**On the biaxial strain in the (010) plane required for a target strain normal to the plane in AlIn2SbAs2 (Imm2)**

For AlIn2SbAs2 (Imm2), the biaxial strain in the (010) plane is sought at which the strain normal to the plane comes to −0.66 %, with a tolerance of 0.20 %. Each run uses PBEsol as implemented in VASP. The available runs are restricted to the settings -2.4, -1.2, +1.2 and +2.4 %.

The initial run is made at +2.4 % and gives −1.54 %. As the current value is too low and a crystal that is stretched in a plane usually gets thinner across it, the search moves to −1.2 %. The result there is 0.89 %. A linear estimate from the last two runs places the target near +1.1 %. The closest setting available, +1.2 %, yields −0.80 %. This meets the target within the tolerance, and the search is concluded.